### Screening crystals of space group P6_3mc for a chosen band gap

This section searches 11 crystals of space group P6_3mc for a band gap of 1.97 eV, within 0.04 eV. Each candidate is calculated in turn with rVV10 in the unnamed code.

The mean nearest-neighbour distance of each candidate is known from earlier calculations. The table lists these values.

| candidate | mean nearest-neighbour distance (Å) |
|---|---|
| ZnPbTe2 | 2.80 |
| BiTeBr | 3.10 |
| NiO2 | 1.90 |
| MoTeSe | 2.64 |
| PbI2 | 3.28 |
| GaInSe2 | 2.61 |
| In2SeS | 2.63 |
| ZrTeSe | 2.81 |
| BiTeI | 3.17 |
| BiTeF | 2.74 |
| BiTeCl | 3.04 |

Among crystals of space group P6_3mc, a larger mean nearest-neighbour distance mostly goes with a larger band gap. The search uses this to pick candidates.

The first run is for NiO2. It gives 0.75 eV. The result is too low. So the search turns to a larger mean nearest-neighbour distance. The choice is BiTeF, at 2.74 Å. Its result is 0.88 eV. This result is too low. A crystal with a larger mean nearest-neighbour distance is therefore next. This is PbI2, with a mean nearest-neighbour distance of 3.28 Å. It gives 1.98 eV. The tolerance is met. The search ends after three runs.